This section searches 11 point defects in crystals that contain strontium for a change in volume per atom of -1.03 %, with a tolerance of 0.10 %. The change in volume per atom of each candidate is computed in turn with UPET at the PET-MAD-S 1.6 level. Earlier calculations provide the distance to the site's neighbours for all candidates, as listed below.

```
candidate   crystal structure                      defect  mean distance to neighbours (Å)
SrGa2                  P6/mmm  Ca-doped, cell of 24 atoms                            3.399
Sr2ZrTiO6                I4/m  Sc-doped, cell of 40 atoms                            2.075
SrGe2               CdI2 type  Ca-doped, cell of 27 atoms                            3.120
SrSi2                I4_1/amd  Ca-doped, cell of 30 atoms                            3.264
SrCaTi2O6               I-42m  Ba-doped, cell of 40 atoms                            2.792
Sr2InPd2                 C2/c                    12.5% Pb                            2.863
SrAlGeH                  P3m1  Hg-doped, cell of 72 atoms                            2.072
SrAg4Sb2                 R-3m  Se-doped, cell of 28 atoms                            3.159
BaSrBi6                P4/mmm  Lu-doped, cell of 32 atoms                            3.417
Sr2Cu3O5                 Cmmm  Li-doped, cell of 40 atoms                            2.039
SrCaAl4Si4               P2/m                    12.5% In                            2.657
```

The choice was guided by earlier results for point defects in crystals that contain strontium, in which a larger distance to the site's neighbours mostly comes with a smaller change in volume per atom. The first candidate is Se-doped SrAg4Sb2, with a change in volume per atom of -0.71 %. The value exceeds the target. Next is Ca-doped SrGa2, whose distance to the site's neighbours is larger, at 3.399 Å. The result is -1.19 %. A straight line through the last two results puts the target at a distance to the site's neighbours of about 3.319 Å. Of the candidates left, Ca-doped SrSi2 comes nearest, with 3.264 Å, and it gives -1.08 %. Since the result agrees with -1.03 %, this crystal is the one that was looked for.